Which of the crystals of space group P-3m1 comes closest to the wanted density

Candidates from a set of 9 crystals of space group P-3m1 are calculated in turn, with PBEsol in VASP 6.6.1, until one has a density within 0.10 g/cm³ of 6.03 g/cm³.

The mean atomic mass of each candidate is already known and is listed below.

```
candidate  mean atomic mass (u)
BaSn2                    124.92
LiPb2N3                   77.23
TiAg2S3                   59.96
C                         12.01
Be2Sb3P                   69.05
NiO2                      30.23
Ca2GeSb2                  79.26
MgAl2C2                   20.46
Al3Cu2                    41.61
```

Earlier results for crystals of space group P-3m1 show that those with a higher mean atomic mass mostly have a higher density. This guides the choice.

1. The calculation for C, the first candidate, yields 3.55 g/cm³.
2. The value lies below the target. Next comes TiAg2S3, which has a higher mean atomic mass, namely 59.96 u, and gives 5.70 g/cm³.
3. By a linear estimate from the last two results, the target corresponds to a mean atomic mass near 67.32 u. Be2Sb3P, with 69.05 u, is the closest remaining candidate and gives 5.97 g/cm³.

This is the crystal sought. The search ends after three runs.